The aim is a change in volume per atom of -7.50 % (tolerance 0.30 %) for Al4In2Sb5N (P3m1), to be reached by varying the pressure. Calculations use MACE-MPA-0 in MACE. Calculations are available only at 1.5, 3, 4.5 and 6 GPa.

A first calculation at 1.5 GPa returns -2.82 %. The opening run at the edge of the range produced a value that is too high. With one side excluded, the search continues at 3 GPa, which yields -5.26 %. The last two results, joined by a straight line, meet the target at roughly 4.4 GPa. At 4.5 GPa, the nearest setting, the calculation yields -7.42 %. No further adjustment is required, as this result meets the tolerance.